### Tuning the mean nearest-neighbour distance of Cs2PtCl6 (Fm-3m) by share of Cs replaced by Rb

The aim is to find the share of Cs replaced by Rb at which Cs2PtCl6 (Fm-3m) has a mean nearest-neighbour distance of 2.635 Å, to within 0.002 Å. Calculations were carried out with r2SCAN in the unnamed plane-wave code. Results can be obtained at 0, 25, 50, 75 and 100 %, but not at intermediate or further settings.

The search begins at 100 %, where the result is 2.602 Å. With the first run at the outermost setting and its value too low, only settings on the opposite side are left to consider. The next run, at 75 %, gives 2.607 Å. Continuing beyond the last setting to 50 % gives 2.619 Å, as the previous step had not gone far enough. According to a straight line through the last two values, the target should be met at roughly 17 %. The run at 25 %, the nearest setting available, gives 2.623 Å. Moving in the same direction, the search continues at 0 %, as the previous step fell short. The result is 2.634 Å. As this lies within the tolerance around the target value, 2.635 Å, the search stops here after five runs.